We want to find the strain along [100] under uniaxial stress at which Al3As2P (I-4m2) has a mean nearest-neighbour distance of 2.393 Å, give or take 0.001 Å. To get there we run GFN1-xTB calculations in tblite. The list of possible settings is short: -2.25, -1.5, -0.75 and 0 %. Nothing outside that list can be run.

The first run is at 0 %, and it gives 2.397 Å. Here the physics tells us where to go: stretching a crystal usually moves its atoms apart. Our value is too high, so we step to -0.75 % and get 2.393 Å. Close enough, so no further runs are needed.